### Search among crystals of four elements for a target minimum direct gap

Sought is a crystal among 15 crystals of four elements whose minimum direct gap is 1.461 eV (within 0.080 eV). Candidates are calculated one after the other with PBEsol, using Quantum ESPRESSO.

The volume per atom of each candidate, known from earlier calculations, is listed in the table below.

| candidate | volume per atom (Å³) |
|---|---|
| SrTi2SnO6 (P4/mmm) | 11.836 |
| ScGaB2N4 (Cm) | 8.992 |
| Y2TaNbO8 (C2) | 12.044 |
| BeCdSeS (R3m) | 20.675 |
| ScAu2BiO4 (P-3m1) | 15.574 |
| Al4TeSeS2 (Pm) | 25.845 |
| MgZn2CdSe4 (Pm) | 24.652 |
| SiGe2SnO8 (Pmmm) | 9.784 |
| CsTlGe2Cl6 (P4/mmm) | 27.684 |
| ZrAg2WO6 (R-3) | 12.196 |
| Cs2GeI3Cl3 (R3m) | 36.714 |
| SrY2TiO6 (R32) | 14.546 |
| Zn3CdSeS3 (Pm) | 21.241 |
| SrPb3Se2S2 (R-3m) | 27.389 |
| BaSrTi2O6 (R3m) | 12.302 |

Among crystals of four elements, a larger volume per atom has mostly been found together with a smaller minimum direct gap in earlier results. The choice of the next candidate was guided by this.

First, SrPb3Se2S2 is tried, giving 0.695 eV. Since the value is too low, a smaller volume per atom is looked for. BeCdSeS (20.675 Å³) is chosen and gives 1.831 eV. Following a straight line through the last two results, a volume per atom of about 22.862 Å³ should fit. Zn3CdSeS3, with 21.241 Å³, is the nearest remaining and gives 1.502 eV. This crystal matches the target of 1.461 eV within the tolerance and is taken as the result of the search.